## A wanted volume per atom among crystals that contain zirconium

The question is which of 13 crystals that contain zirconium comes within 0.5 Å³ of a volume per atom of 14.2 Å³. Calculations with PBE+D3(BJ) in VASP 6.6.1 check one candidate at a time. The mean atomic mass of each candidate, known beforehand, appears below.

\begin{tabular}{lrr}
\hline
candidate & structure & mean atomic mass (u) \\
\hline
ZrS2 & CdI2 type & 51.8 \\
ZrO2 & P4\_2/nmc & 41.1 \\
ZrB2 & P6/mmm & 37.6 \\
ZrC & rock salt & 51.6 \\
ZrGeTe & P4/nmm & 97.2 \\
ZrHSe2 & P-3m1 & 62.5 \\
BaZrS3 & Pnma & 64.9 \\
Zr4HSe8 & P-3m1 & 76.7 \\
ZrB & rock salt & 51.0 \\
ZrSeS & P3m1 & 67.4 \\
ZrO2 & fluorite & 41.1 \\
ZrN & rock salt & 52.6 \\
ZrS & rock salt & 61.6 \\
\hline
\end{tabular}

Earlier results on crystals that contain zirconium guide the selection. Where the mean atomic mass is higher, the volume per atom is mostly larger as well.

The first candidate is ZrSeS, with a volume per atom of 23.1 Å³.

The result exceeds the target. We move to a lower mean atomic mass and pick ZrO2 (P4_2/nmc) (41.1 u), which gives 11.3 Å³.

The linear estimate from the last two results is a mean atomic mass of about 47.6 u. The nearest remaining candidate is ZrB, at 51.0 u, which gives 14.4 Å³.

That is within the tolerance, so this crystal is the one sought. The search stops here.